# Band gap as a selection criterion for crystals of space group Cc

Among 12 crystals of space group Cc we look for a crystal whose band gap is 0.882 eV to within 0.100 eV. Each candidate is calculated separately with LDA, using GPAW 26.7.0.

Earlier calculations give the following values of formation energy for the candidates.

```json
[
  {"candidate": "SiO2", "formation energy (eV/atom)": -3.03},
  {"candidate": "ZnCdSb3I", "formation energy (eV/atom)": -0.20},
  {"candidate": "Nb3AsP2", "formation energy (eV/atom)": -1.00},
  {"candidate": "Ga3AlAs4", "formation energy (eV/atom)": -0.34},
  {"candidate": "Cu2SnS3", "formation energy (eV/atom)": -0.45},
  {"candidate": "Ga2S3", "formation energy (eV/atom)": -0.76},
  {"candidate": "HfSiN2O", "formation energy (eV/atom)": -2.08},
  {"candidate": "Al3BP4", "formation energy (eV/atom)": -0.42},
  {"candidate": "Pd4Ge2SnPb", "formation energy (eV/atom)": -0.47},
  {"candidate": "TiSiN2O", "formation energy (eV/atom)": -1.93},
  {"candidate": "Al3GaP4", "formation energy (eV/atom)": -0.55},
  {"candidate": "MgZn2S3", "formation energy (eV/atom)": -1.10}
]
```

For crystals of space group Cc, earlier results suggest that a higher formation energy usually comes with a smaller band gap, so the choice follows that trend.

The calculation for Al3GaP4, the first candidate, gives a band gap of 1.438 eV.

The result is above the target. The next candidate should have a higher formation energy, and ZnCdSb3I (formation energy -0.20 eV/atom) gives 0.872 eV.

With a result this close to 0.882 eV, this crystal is the one looked for, and the search is complete.